# Following the minimum direct gap of ZnTe (zinc blende) as the shear strain between [110] and [001] changes, up to the target value

Here the task is to find which shear strain between [110] and [001] gives ZnTe (zinc blende) a minimum direct gap of 1.07 eV, within 0.01 eV, and PBEsol calculations in GPAW do the work. The crystal structures were relaxed beforehand with HSE06, and these calculations start from those structures. We're limited here, because the only settings available for a run are 0, +1.12, +2.25 and +3.38 %.

First we try +3.38 %. That gives 1.00 eV. An extreme setting was tried first, and its value is too low. The search therefore moves to the remaining side, starting with +2.25 %, which yields 1.04 eV. A straight line through the last two runs reaches the target at about +1.4 %. The nearest setting we can use is +1.12 %, and it gives 1.07 eV. That result is within the tolerance, and the search ends.